The aim is to find which of 13 films with (100) faces has an ionisation energy of 7.117 eV, within 0.100 eV. The ionisation energy is calculated for one candidate at a time with PBE in GPAW. Geometries come from a prior relaxation with PBEsol. Earlier calculations provide the band gap of all candidates. They are collected in the table below.

| candidate | crystal structure | film | band gap (eV) |
|---|---|---|---|
| GeO2(100) | P4_12_12 | 7.4 Å | 2.7 |
| CaPbH4(100) | Pmn2_1 | 5.4 Å | 0.9 |
| SiGeSn2O8(100) | Cmm2 | 9.6 Å | 1.0 |
| ZrSe2(100) | Pca2_1 | 6.7 Å | 0.8 |
| AlGaInAs3(100) | Imm2 | 6.2 Å | 0.2 |
| GaInSb2(100) | Pmn2_1 | 8.9 Å | 1.0 |
| ZrTiO4(100) | I-4m2 | 7.8 Å | 2.9 |
| Na5Br2Cl3(100) | C2/m | 9.1 Å | 4.3 |
| GaIn2As3(100) | I-4m2 | 8.4 Å | 0.9 |
| TiGeO4(100) | Pmn2_1 | 4.4 Å | 1.0 |
| TiSiO4(100) | Cmmm | 12.5 Å | 1.3 |
| MgSiN2(100) | Pna2_1 | 13.2 Å | 2.3 |
| HfO2(100) | – | 8 Å, O at the surface | 4.1 |

In earlier results for films with (100) faces, the band gap and the ionisation energy mostly rise together: a larger band gap comes with a higher ionisation energy. This is used to select candidates. For the first candidate, ZrSe2(100), the ionisation energy comes out as 4.110 eV. To bring the value up, HfO2(100) is calculated next, with a larger band gap of 4.1 eV. It yields 7.130 eV. This crystal meets the target, which ends the search.